At which pressure does the volume per atom of Sb2Te2S (Cm) reach 26.83 Å³, within 0.20 Å³? Calculations with rev-vdW-DF2 in VASP 6.6.1 can answer this. Runs were possible at a fixed set of settings only. These were 0, 1.5, 3, 4.5 and 6 GPa.

The first run is at 0 GPa. It gives 29.51 Å³.
It is known that pressure lowers the volume per atom. With the value too high, the search turns to 1.5 GPa. The result there is 28.10 Å³.
Draw a straight line through the last two points. It reaches the target near 2.9 GPa. At 3 GPa, the nearest option, the result is 27.12 Å³.
We keep going the same way, to 4.5 GPa. That gives 26.35 Å³.
The search ends without a match. The target of 26.83 Å³ lies between the results for 3 GPa and 4.5 GPa, two neighbouring settings. Neither result is within the tolerance. The closest is 3 GPa, with 27.12 Å³. A straight line between the two results reaches the target at about 3.6 GPa.